Which of 10 crystals that contain nitrogen reaches a band gap of 0.833 eV, to within 0.100 eV? Candidates are calculated in turn with r2SCAN in GPAW.

Each candidate comes with a known mean atomic mass, listed here.

| candidate | structure | mean atomic mass (u) |
|---|---|---|
| Hf2Ti2VN5 | C2/m | 57.37 |
| V2N | R-3m | 38.63 |
| AlBN2 | Cm | 16.45 |
| YAlIn2N4 | Pmm2 | 50.19 |
| AlBN2 | Pmc2_1 | 16.45 |
| In6Sb2P3N | P3m1 | 86.61 |
| NbN | zinc blende | 53.46 |
| Sc2AlN3 | C2/m | 26.49 |
| Sc2AlBN4 | Pm | 22.97 |
| Zn3MoN4 | P2_1 | 43.51 |

For crystals that contain nitrogen, earlier results link a higher mean atomic mass with a smaller band gap in most cases, which indicates where to look next. Calculation starts with V2N, whose band gap comes out at 0.000 eV. Since the result falls short of the target, the next choice is Sc2AlN3, whose mean atomic mass of 26.49 u is lower. It yields 0.850 eV. The search therefore ends here, with this crystal as the one sought.